In this example we had 10 crystals of three elements and wanted to find one with a maximum zone-centre phonon frequency without LO shift of 1145.9 cm⁻¹, within 30.0 cm⁻¹. We calculated the maximum zone-centre phonon frequency without LO shift with rev-vdW-DF2 in VASP, one candidate at a time.

Before starting, we collected the volume per atom of every candidate from earlier calculations, as shown in the following table.

\begin{tabular}{lrr}
\hline
candidate & structure & volume per atom (Å³) \\
\hline
GaSBr & Pmmn & 23.1 \\
Al2Ge2O5 & P-3m1 & 11.2 \\
HfPbO3 & P4mm & 14.2 \\
Ge4TeSe3 & P4mm & 24.1 \\
SeSI4 & Cmmm & 38.8 \\
B2SbN3 & P6\_3/mcm & 10.8 \\
WMo3O12 & Cm & 12.7 \\
NaMg2As2 & R-3m & 23.4 \\
BeSnS2 & P4mm & 20.6 \\
In2SeS & P-6m2 & 28.4 \\
\hline
\end{tabular}

Our choice was guided by earlier results for crystals of three elements. In those, a larger volume per atom had mostly come with a lower maximum zone-centre phonon frequency without LO shift.

1. Our first calculation was for HfPbO3, which gave 561.1 cm⁻¹.
2. The result was below the target. We therefore picked B2SbN3, with a smaller volume per atom of 10.8 Å³, and got 1150.5 cm⁻¹.

This was the crystal we had been looking for, so the search stopped here.